**Finding the share of Ga replaced by Al that gives Ga5InN6 (Cm) a chosen band gap**

The question here is at which share of Ga replaced by Al the band gap of Ga5InN6 (Cm) reaches 2.56 eV, within 0.05 eV. We answer it with PBE+D3(BJ) calculations in CP2K 2026.2. The available settings are limited to 40, 60, 80 and 100 %.

The first calculation is done at 100 %. It comes out at 2.66 eV. The value from the first run, made at one end of the range of settings, is too high. The remaining candidates all lie on one side of it. Taking 60 % next, we get 2.10 eV. At 60 % we are on one side of the target and at 100 % on the other. A run at 80 %, between the two, gives 2.42 eV. The target of 2.56 eV sits between the results for 80 % and 100 %, two neighbouring settings, but neither comes within the tolerance. The search therefore ends with no setting found. The closer result belongs to 100 % at 2.66 eV, and a straight line between the two gives about 92 % as the point where the target would be met.

The table below lists all the runs described above, in the order in which they were made.

```
share replaced (%),band gap (eV)
100,2.66
60,2.10
80,2.42
```